This search looks among 10 crystals of space group P6_3/mmc for one whose maximum zone-centre phonon frequency without LO shift equals 613.5 cm⁻¹, within 20.0 cm⁻¹. Candidates are calculated one after the other with PW91 in SIESTA.

The table below lists the mean nearest-neighbour distance of each candidate, taken from earlier calculations.

```
candidate,mean nearest-neighbour distance (Å)
Na3Bi,3.21
Na3P,2.90
Na3As,2.97
AlInO3,1.96
ScInO3,2.10
GaInO3,2.03
KLiTe2,3.09
InAu2,2.83
ScN,2.15
Li2MgSb,2.80
```

In earlier results for crystals of space group P6_3/mmc, the maximum zone-centre phonon frequency without LO shift mostly falls as the mean nearest-neighbour distance rises, so that a larger mean nearest-neighbour distance goes with a lower maximum zone-centre phonon frequency without LO shift. The candidates are chosen accordingly.

The first candidate is Na3P, with a calculated maximum zone-centre phonon frequency without LO shift of 214.1 cm⁻¹.

Since the value is too low, a candidate with a smaller mean nearest-neighbour distance is chosen next. This is GaInO3, whose mean nearest-neighbour distance is 2.03 Å, and its result is 633.4 cm⁻¹.

That meets the target of 613.5 cm⁻¹ within the tolerance, and the search stops after two runs.